Matching a wanted maximum zone-centre phonon frequency without LO shift across crystals that contain barium

The task is to find, among 9 crystals that contain barium, a crystal whose maximum zone-centre phonon frequency without LO shift is 405 cm⁻¹ within 10 cm⁻¹. Each candidate is calculated in turn with MACE-MPA-0, using MACE.

The table below lists the mean atomic mass of every candidate, known beforehand.

| candidate | structure | mean atomic mass (u) |
|---|---|---|
| Ba2MoGeO6 | P4/mmm | 53.9 |
| Ba2AlOsSe6 | Fm-3m | 96.6 |
| Ba3SrBr4O2 | Cm | 85.1 |
| BaAl2P2 | P6_3/mmc | 50.6 |
| Ba3ZnP2Te | P4/mmm | 95.3 |
| BaSrRhO4 | I4mm | 56.0 |
| BaPdS3 | P6_3/mmc | 68.0 |
| BaZr2PbO6 | Amm2 | 62.3 |
| BaCa2PbS | P4/mmm | 91.3 |

Among crystals that contain barium, a higher mean atomic mass mostly goes with a lower maximum zone-centre phonon frequency without LO shift, as earlier results show. The search uses this to pick candidates.

First comes BaZr2PbO6, whose maximum zone-centre phonon frequency without LO shift is 701 cm⁻¹. This is too high, so the next candidate has a higher mean atomic mass: Ba3ZnP2Te, at 95.3 u. It gives 407 cm⁻¹. This crystal is the one sought, and the search ends.